This study identifies, by calculation, the biaxial strain in the (11-20) plane required for the strain normal to the plane of Sn3N4 (P6_3/m) to equal -1.074 % within 0.300 %. All runs use PET-OMat-S+D3(BJ) as implemented in UPET 0.3.1. Runs are available exclusively at -2, -1, +1 and +2 %, and no intermediate settings were examined.

The search begins at -1 %, where the value is 1.157 %. The present value is too high. Because a crystal that is stretched in a plane usually gets thinner across it, the appropriate next setting is +1 %, and this yields -1.244 %. The target is reproduced within the tolerance, and the search terminates at this point. Interpolation between runs places the exact target of -1.074 % at approximately +0.86 %.